The aim of this numerical experiment is to find the strain along [11-20] under uniaxial stress at which the transverse strain of HfSnS4 (P-3m1) reaches -0.173 %, within 0.040 %, using r2SCAN+D3(BJ) calculations in VASP 6.6.1. Runs are available at -1.6, -0.8, +0.8 and +1.6 % and at no other setting.

At -0.8 %, the starting point of the search, the result is 0.172 %. As the current result is too high and a crystal that is stretched in one direction usually shrinks across it, the search continues on the side this indicates, with +0.8 %. That run gives -0.176 %. That is close enough to the target, so the search stops at this point, having taken two runs.